**Elastic constant C11 among crystals that contain lead**

Target: an elastic constant C11 of 64 GPa, within 6 GPa. Candidates: 9 crystals that contain lead. Method: PET-OMat-S in UPET, one calculation at a time. Below is the mean nearest-neighbour distance for each candidate, taken from earlier calculations.

```json
[
  {"candidate": "GdHgPb", "structure": "P6_3/mmc", "mean nearest-neighbour distance (Å)": 3.1520},
  {"candidate": "Ca2SnPb3Sb2", "structure": "P-4m2", "mean nearest-neighbour distance (Å)": 3.4408},
  {"candidate": "Pb5TeSe2S2", "structure": "R-3m", "mean nearest-neighbour distance (Å)": 3.0815},
  {"candidate": "Ru2SnPbO6", "structure": "P4/mmm", "mean nearest-neighbour distance (Å)": 2.1458},
  {"candidate": "Ge2Pb3Te5", "structure": "R-3m", "mean nearest-neighbour distance (Å)": 3.1300},
  {"candidate": "VGaPb2O6", "structure": "P4/mmm", "mean nearest-neighbour distance (Å)": 2.0751},
  {"candidate": "Ge2SnPb", "structure": "P3m1", "mean nearest-neighbour distance (Å)": 2.7260},
  {"candidate": "GePb2C", "structure": "R3m", "mean nearest-neighbour distance (Å)": 2.4532},
  {"candidate": "LaPb2BiO6", "structure": "R-3", "mean nearest-neighbour distance (Å)": 2.2686}
]
```

The choice rests on earlier results for crystals that contain lead. In these, the elastic constant C11 mostly falls as the mean nearest-neighbour distance rises.

Ge2SnPb is calculated first. It gives 75 GPa. The result is above the target. So the next pick is Pb5TeSe2S2, with a larger mean nearest-neighbour distance of 3.0815 Å. It gives 75 GPa. Since the result is too high, the next candidate has a larger mean nearest-neighbour distance. This is Ge2Pb3Te5, with 3.1300 Å. Its result: 74 GPa. Too high. Next comes a crystal with a larger mean nearest-neighbour distance, GdHgPb (3.1520 Å). Result: 64 GPa. The tolerance is met, so this is the crystal we wanted.